# Determination of the pressure at which InCuO (Cmme) attains a target volume per atom

The pressure at which the volume per atom of InCuO (Cmme) reaches 13.77 Å³, within 0.20 Å³, was sought by calculations at the PBEsol level with VASP. For this search, computations are limited to the settings 0, 5, 10 and 15 GPa.

A first calculation was made at 5 GPa, yielding 14.76 Å³. So far the result is too high. It is known that pressure lowers the volume per atom. Accordingly, 15 GPa is chosen as the next setting, and 13.26 Å³ is obtained. The last two results, joined by a straight line, place the target at about 11.6 GPa. At 10 GPa, the nearest setting available, 13.86 Å³ was obtained. This lies within the tolerance, and the search is ended.